Control of mean nearest-neighbour distance in LaAsP2 (C2/m) by biaxial strain in the (010) plane

This memo describes a search for the biaxial strain in the (010) plane at which LaAsP2 (C2/m) has a mean nearest-neighbour distance of 2.484 Å, with a tolerance of 0.002 Å. The calculations use r2SCAN in VASP 6.6.1. Only the following settings can be evaluated: -3, -1.5, 0, +1.5 and +3 %.

The first run, at 0 %, gives 2.495 Å. With the result too high, the next setting is chosen on the side indicated by physics: stretching a crystal usually moves its atoms apart. The run at -3 % returns 2.476 Å. Drawing a straight line through the two most recent results gives an estimate of about -1.7 %. At -1.5 %, the nearest setting available, the value is 2.485 Å. This is within the tolerance of the target, and the search ends.